**Selecting from crystals with the half-Heusler structure by entropy at 298 K**

Using PET-OMAD-S in UPET, we calculate the entropy at 298 K of 15 crystals with the half-Heusler structure one by one until a value of 32.57 J/(K·mol of atoms), within 0.60 J/(K·mol of atoms), is found. The volume per atom of each candidate is known from earlier calculations and is listed in the following table.

| candidate | volume per atom (Å³) |
|---|---|
| KNaSe | 31.7 |
| MgAgSn | 22.3 |
| TiPtGe | 17.3 |
| ZrCoBi | 19.3 |
| CaMgGe | 25.3 |
| LiZnAs | 16.9 |
| ZrNiSn | 18.6 |
| ZrPdGe | 18.8 |
| ScAuSi | 19.1 |
| NbRuSb | 19.1 |
| LiGaSi | 16.7 |
| MgAgSb | 22.6 |
| MgNiSb | 18.1 |
| LiAlSi | 17.1 |
| NaLiS | 19.4 |

In crystals with the half-Heusler structure, as earlier results show, those with a larger volume per atom mostly also have a higher entropy at 298 K. The search is directed accordingly.

The first candidate is ZrNiSn, with an entropy at 298 K of 31.62 J/(K·mol of atoms).

With the result below the target, we continue with ZrCoBi, whose volume per atom is larger at 19.3 Å³. It gives 33.77 J/(K·mol of atoms).

Since the result is too high, the next candidate should have a smaller volume per atom. We choose ZrPdGe, with 18.8 Å³, and obtain 33.10 J/(K·mol of atoms).

This value agrees with the target of 32.57 J/(K·mol of atoms) within the tolerance, so this crystal is the one looked for.